Using PBE in CP2K, we search for the thickness of a film with (110) faces at which the electron affinity of KCl (rock salt) equals 1.46 eV within 0.01 eV. The available settings are limited to 6.8, 11.3, 15.8 and 20.3 Å.

Starting at 6.8 Å gives 1.58 eV.
Since the first run, at an extreme setting, came out too high, settings on only one side are left. Next: 15.8 Å, giving 1.46 eV.
The result meets the target of 1.46 eV within tolerance, and the search is complete.